**Sc3TiN4 (Pm-3m): strain normal to the plane against biaxial strain in the (110) plane**

At which biaxial strain in the (110) plane does the strain normal to the plane of Sc3TiN4 (Pm-3m) reach −0.65 %, within 0.07 %? Calculations with PBE in VASP 6.6.1 answer this. We can run at -1.5, -0.75, +0.75 and +1.5 %. No other settings are possible.

The search begins with a run at −0.75 %, which gives 0.37 %. The current value is too high. The next setting follows from physics, because a crystal that is stretched in a plane usually gets thinner across it. We choose +0.75 %. It yields −0.35 %. A straight line through the last two runs reaches the target at about +1.38 %. The nearest available setting is +1.5 %. It gives −0.67 %. The tolerance is met, so the search ends. It took three runs in total.